Calculations with PBEsol in VASP 6.6.1 are carried out at several values of the pressure until the density of CuBr (Pa-3) lies within 0.02 g/cm³ of 6.32 g/cm³. The settings open to calculation are restricted to 0, 2, 4 and 6 GPa.

The initial run is made at 0 GPa and gives 6.13 g/cm³. The value so far is too low. Since pressure raises the density, the next setting is 4 GPa, which gives 6.47 g/cm³.

From the last two runs, a linear estimate puts the target at about 2.2 GPa. At 2 GPa, the nearest setting to this, the result is 6.31 g/cm³. That result lies within the tolerance, and the search is complete.